This entry tracks a search over share of O replaced by S for WO3 (ReO3 type). The target is a volume per atom of 24.86 Å³ within 0.60 Å³, and each run uses PET-OMAD-S in UPET. Runs can be done at 0, 33.3, 66.7, 83.3 and 100 % only.

Run 1, at 83.3 %, comes out at 22.65 Å³. Below target so far. To find out which way to go, the next run is at 66.7 % and gives 20.62 Å³.

Wrong direction. Switching to the other side, 100 % gives 24.98 Å³. That is within tolerance, so the search stops here.